At what pressure does the mean nearest-neighbour distance of GaInCu2S4 (I-42m) come to 2.3337 Å, within 0.0030 Å? The runs below, done with HSE06 in VASP, answer this. I should say that runs are possible at 0, 1.5, 3, 4.5 and 6 GPa and at nothing in between.

The first setting tried was 3 GPa, and it gave 2.3029 Å. The value so far is too low. Since pressure usually brings the atoms closer together, the next setting belongs on the side that corrects this, so I tried 1.5 GPa, which gives 2.3146 Å. A straight line through the last two runs reaches the target at about −0.9 GPa. The nearest setting available is 0 GPa, which gave 2.3331 Å. That meets the target within the tolerance, so there was no need to go further. In all, the search used three runs.